### The biaxial strain in the (100) plane that gives W2SeS3 (Cm) a chosen band gap

This entry finds the biaxial strain in the (100) plane at which the band gap of W2SeS3 (Cm) reaches 1.16 eV, within 0.02 eV. Calculations with r2SCAN+D3(BJ) in GPAW supply each value. Only the settings -1.2, 0, +1.2 and +2.4 % are available for this search.

Starting at 0 %, the calculation gives 1.10 eV. This is below the target. One run does not show which way to move, so a second run follows at +1.2 %. It gives 0.94 eV.

The direction was wrong. The next run, at -1.2 % on the opposite side, gives 1.16 eV. This lies within the tolerance, so the search stops here.